For Li2O (antifluorite), the share of Li replaced by Na giving a mean nearest-neighbour distance of 1.998 Å, within 0.020 Å, is located through PBEsol calculations in VASP. Permitted settings for the runs are 0, 37.5, 50, 75 and 100 %. Intermediate values are not available.

A first calculation at 75 % yields 2.321 Å. The value is above target. To find the direction, the next run is at 37.5 %: 2.135 Å. From a straight line through the last two points, the target lies near 10 %. At 0 %, the nearest setting, the result is 1.986 Å. That meets the target within the tolerance. The search stops here after three runs.